The task: find, among 8 point defects in crystals that contain carbon, a crystal whose defect formation energy equals 2.17 eV to within 0.30 eV. r2SCAN calculations in the unnamed plane-wave code handle one candidate at a time. Earlier calculations give the outward shift of the neighbours of each candidate, as the following table lists.

| candidate | crystal structure | defect | mean outward shift of neighbours (Å) |
|---|---|---|---|
| HfTa2NbC4 | C2/m | Ta vacancy, cell of 31 atoms | 0.083 |
| Si5C3 | P3m1 | C vacancy (site 2 of 3), cell of 31 atoms | −0.275 |
| Si2GeSnC2 | I-4m2 | Ge vacancy, cell of 29 atoms | −0.276 |
| SnC | R3m | Sn vacancy (site 4 of 4), cell of 31 atoms | 0.102 |
| NbWCN | Pmm2 | C vacancy, cell of 31 atoms | 0.013 |
| W5Mo2C7 | Cm | W vacancy (site 4 of 5), cell of 41 atoms | 0.122 |
| TaNb2C3 | P2/m | Nb vacancy (site 3 of 3), cell of 23 atoms | 0.047 |
| TaNbSi2C4 | P3m1 | C vacancy (next to 3 Si and 1 Ta), cell of 31 atoms | −0.116 |

For point defects in crystals that contain carbon, earlier results link a larger outward shift of the neighbours mostly to a higher defect formation energy. We pick candidates with this in mind.

The search begins with the Ge vacancy in Si2GeSnC2 and obtains −0.63 eV.

Since the value is too low, we choose the C vacancy in TaNbSi2C4, with a larger outward shift of the neighbours of −0.116 Å, and obtain 2.28 eV.

This meets the target 2.17 eV, so this crystal is the one we look for. The search ends after two runs.